**Tuning LiIO3 (P6_3) to a target band gap by way of the biaxial strain in the (0001) plane**

For LiIO3 (P6_3), the biaxial strain in the (0001) plane is varied until the band gap is 6.0 eV within 0.1 eV. Each run is a GLLB-SC calculation in GPAW 26.7.0. Before these runs, all structures were relaxed using PBE. The settings open to us are limited to -2, -1, 0, +1 and +2 %.

A first calculation at -1 % yields 5.7 eV.

Too low. With one point the direction is unknown, so the next run is at -2 %, giving 5.5 eV.

Wrong direction. Going to the other side, to 0 %, gives 5.8 eV.

By a straight line through the last two points, the target lies at about +1.3 %. The run at +1 %, the closest setting available, gives 6.0 eV.

Close enough to 6.0 eV, and the search stops here.